The aim is to find which of 11 crystals that contain bismuth has a band gap of 1.2 eV, within 0.1 eV. The band gap is calculated for one candidate at a time with PW91 in ABINIT 10.8.3. All structures had previously been relaxed with PBE. Each candidate's mean atomic mass is known beforehand and is given in the table below.

| candidate | mean atomic mass (u) |
|---|---|
| SrSnBi2O6 (R32) | 72.03 |
| SnPbBi2 (P3m1) | 185.97 |
| ScGa2BiO6 (R3) | 48.94 |
| LaGa2BiO6 (R3) | 58.33 |
| YPtBi (half-Heusler) | 164.32 |
| YGa2BiO6 (R3) | 53.33 |
| NaBiTe2 (P3m1) | 121.79 |
| SrAgBi (P6_3/mmc) | 134.82 |
| LuPtBi (half-Heusler) | 193.01 |
| AlBiO3 (R3m) | 56.79 |
| NaBiTeSe (P3m1) | 109.64 |

The candidates are crystals that contain bismuth. For such crystals that contain bismuth, earlier results link a higher mean atomic mass with a smaller band gap in most cases. The choice relies on this link.

Starting with YPtBi, the result is 0.0 eV. Below target. Next is NaBiTe2, chosen for its lower mean atomic mass (121.79 u), with the result 1.0 eV. Joining the two most recent results by a straight line indicates a mean atomic mass of about 113.28 u. Among those left, NaBiTeSe (109.64 u) lies nearest and gives 1.2 eV. The calculation for NaBiTeSe gives 1.2 eV, which meets the target of 1.2 eV after three runs.